At which biaxial strain in the (0001) plane does the maximum atomic spin moment of MnSnN2 (P3m1) come to 2.130 μB, within 0.020 μB? This question is addressed by rev-vdW-DF2 calculations performed with VASP 6.6.1. No settings other than -1.5, -0.75, 0, +0.75 and +1.5 % were included in the calculations.

An initial run at 0 % yields 2.223 μB. The value so far is above the target. To establish the direction of change, a second run is made at +1.5 %, returning 2.370 μB. The last two runs, joined by a straight line, indicate a setting of about -0.95 %. The nearest available choice is -0.75 %, returning 2.135 μB. This value meets the target within the tolerance, and no further calculations are required.